### Finding a target mean nearest-neighbour distance in crystals of space group P2_1/c that contain antimony

Among 8 crystals of space group P2_1/c that contain antimony, we look for a mean nearest-neighbour distance of 3.1962 Å within 0.0400 Å. Candidates are run one after another, with PET-OMAD-S in UPET. We already have the mean atomic mass for each crystal, listed below.

| candidate | mean atomic mass (u) |
|---|---|
| Sb2O5 | 46.2 |
| CsSb | 127.3 |
| AgSb2 | 117.1 |
| OsSbSe | 130.3 |
| OsSbS | 114.7 |
| NaSb | 72.4 |
| RuSbS | 85.0 |
| FeSbS | 69.9 |

Among crystals of space group P2_1/c that contain antimony, mean atomic mass and mean nearest-neighbour distance mostly rise together: a higher mean atomic mass tends to mean a larger mean nearest-neighbour distance. This guides our choice.

The search begins with Sb2O5. The result is 1.9551 Å. Too low. Next is CsSb, whose mean atomic mass is higher, at 127.3 u. The result is 3.3035 Å. Fitting a straight line to the last two results points to about 120.8 u in mean atomic mass. Among those left, AgSb2 is nearest with 117.1 u. Its result is 2.7191 Å. Summary: no hit. Expected mean atomic mass: between 117.1 u and 127.3 u, based on the results and the search rule. Untried candidates in that range: none. Closest result: CsSb, with 3.3035 Å.